The biaxial strain in the (001) plane at which Al2Ga2InAs5 (I-4m2) reaches a chosen minimum direct gap

I looked for the biaxial strain in the (001) plane at which Al2Ga2InAs5 (I-4m2) has a minimum direct gap of 0.599 eV, allowing 0.010 eV either way, using PBE+D3(BJ) in VASP 6.6.1. Only the settings 0, +1, +2 and +3 % can be run, and no values in between.

The starting point was 0 %, where the result was 0.634 eV. With the extreme setting of the first run giving too high a result, every remaining candidate lay on a single side of it. Of these, +1 % was tried next, and the calculation returned 0.597 eV. With 0.597 eV at +1 %, the target of 0.599 eV is met, after two runs.